Task: find the biaxial strain in the (001) plane at which B2PN (P-4m2) has an elastic constant C44 of 240 GPa, give or take 1 GPa. Each run uses PBEsol in Quantum ESPRESSO 7.5. Only a fixed set of settings is allowed: -1.5, -1, -0.5 and 0 %.

At -1.5 %, the starting point, the value is 251 GPa. The first setting was the outermost one available. Its value was too high. So the remaining choices all lie on one side. We try -1 % next and obtain 247 GPa. Fit a straight line to the last two points. It meets the target at about -0.12 %. So the next run is at 0 %, the nearest setting, and gives 240 GPa. The target is met, so the search finishes.

All of these runs are collected in the following table. They appear in the order they were carried out.

```
strain (%),C44 (GPa)
-1.5,251
-1,247
0,240
```